The task is to find the share of Li replaced by Cu at which the density of states near the Fermi level of Li (fcc) reaches 0.382 states/eV per atom, within 0.008 states/eV per atom. Each run is a PBE calculation in GPAW 26.7.0. Runs are available only at the following settings: 0, 25, 50 and 100 %.

At 0 %, the first run yields 0.494 states/eV per atom. With the first run at an end of the range and its value too high, only one direction is left to explore. The workflow continues with 25 %: 0.381 states/eV per atom. This is within the tolerance of the target, and the search ends after two runs. Exactly 0.382 states/eV per atom would follow at about 24.8 %, by interpolation between the runs.